## Finding the biaxial strain in the (0001) plane that gives Pt2Rh (CdI2 type) a chosen volume per atom

The aim is to find the biaxial strain in the (0001) plane that gives Pt2Rh (CdI2 type) a volume per atom of 15.48 Å³, to within 0.02 Å³. Runs with CHGNet 0.3.0 in the chgnet package settle the question. Runs are available only at the following settings: 0, +0.75, +1.5 and +2.25 %.

Starting at +0.75 %, the calculation gives 15.33 Å³.

At this point the value is too low. We know that stretching a crystal usually gives it more volume. Following that, the next choice is +1.5 %, and the result is 15.42 Å³.

A linear estimate from the last two runs points to about +2.00 %. The run is made at +2.25 %, the nearest available setting, and yields 15.52 Å³.

Between +1.5 % and +2.25 % there is no available setting, and neither of them comes within the tolerance of the target. The target, 15.48 Å³, still lies between their two results. The closer of the pair is +2.25 %, at 15.52 Å³, and a straight-line estimate places the target at about +1.95 %.